For BaNaZrBiO6 (P4/nmm), we look for the strain along [110] under uniaxial stress at which the minimum direct gap comes to 1.978 eV within 0.004 eV. All runs use SCAN and are done in VASP. We took structures that had already been relaxed with r2SCAN. Runs can be done at -1.5, -1, -0.5 and 0 %, but not at any setting in between or beyond.

The first run, at 0 %, gives 1.921 eV.

The first run used the setting at one end of the range, and its value came out too low. That leaves only settings on one side, so the next run uses −0.5 %. It gives 1.948 eV.

From a straight line through the two latest results, the target should be reached at about −1.06 %. Running at −1 %, the nearest option, gives 1.977 eV.

That meets the target of 1.978 eV. The search is complete after three runs.